The question here is at which strain along [0001] under uniaxial stress the volume per atom of VGaC2 (P3m1) reaches 11.971 Å³, within 0.020 Å³. I answered it with SevenNet-l3i5 calculations in SevenNet. I could run the calculations only at the following settings: 0, +1.5, +3 and +4.5 %.

I began at 0 %, which gave 11.668 Å³.
It is known that stretching a crystal usually gives it more volume. Because the current value was too low, this pointed to +3 % as the next setting, and the run there gave 11.866 Å³.
From a straight line through the previous two runs, I estimated about +4.6 %. The nearest setting available was +4.5 %, where the value came out as 11.981 Å³.
Since this value lies within the tolerance, no further runs were needed, and the search took three runs in total.